## Screening crystals of 5 elements by mean nearest-neighbour distance

We search 11 crystals of 5 elements for one with a mean nearest-neighbour distance of 2.14 Å, within 0.03 Å. Each candidate is calculated in turn with PBE in CP2K 2026.2. The mean atomic mass is already known for every candidate and is listed below.

| candidate | mean atomic mass (u) |
|---|---|
| Na2ZrAlBO6 (R3m) | 25 |
| SrZrTiPbO6 (I-4) | 53 |
| SrHfTiPbO6 (I-4) | 62 |
| NbVW2Si4Ge4 (Pmma) | 76 |
| ZrHf3Nb2C3N3 (Pm) | 74 |
| ZrSiGePbO8 (P2) | 44 |
| Cs2GaTlCl3F3 (R3m) | 70 |
| Ga4In6SbAs3P6 (Pm) | 75 |
| BaSr2MgSn2O8 (P-3m1) | 50 |
| Hg3WPb3Sb2O14 (P321) | 82 |
| CsYWMoO8 (P3m1) | 52 |

Earlier work on crystals of 5 elements shows that their mean nearest-neighbour distances mostly grow with their mean atomic masses, so the mean atomic mass of a candidate is a fair guide to its mean nearest-neighbour distance.

We start with BaSr2MgSn2O8, which gives 2.10 Å.

We need a higher value, so we choose CsYWMoO8 with its higher mean atomic mass of 52 u. It gives 1.95 Å.

This goes against the rule of thumb, since CsYWMoO8 moved away from the target. The mean atomic mass is clearly not the only factor, and the search goes on. We need a higher value, so we choose SrHfTiPbO6 with its higher mean atomic mass of 62 u. It gives 2.14 Å.

This crystal meets the target of 2.14 Å, so the search stops after three runs.